# Solving for share of Mo replaced by W: the band gap of MoTe2 (P6_3/mmc)

At which share of Mo replaced by W does the band gap of MoTe2 (P6_3/mmc) reach 0.77 eV, within 0.01 eV? rVV10 calculations in the unnamed plane-wave code answer this. Only 0, 25, 50, 75 and 100 % are available as settings for the runs.

The first run, at 75 %, gives 0.75 eV. Since the value is too low and the direction unknown, we add a run at 50 %. It returns 0.73 eV. Through the last two results, a straight line hits the target near 100 %. At 100 %, the nearest setting we can use, we get 0.80 eV. Neither 75 % nor 100 % gives a result within the tolerance, although the target 0.77 eV lies between them and no setting exists in between. The best available choice is 75 %, with 0.75 eV. A linear estimate puts the target near 85 %.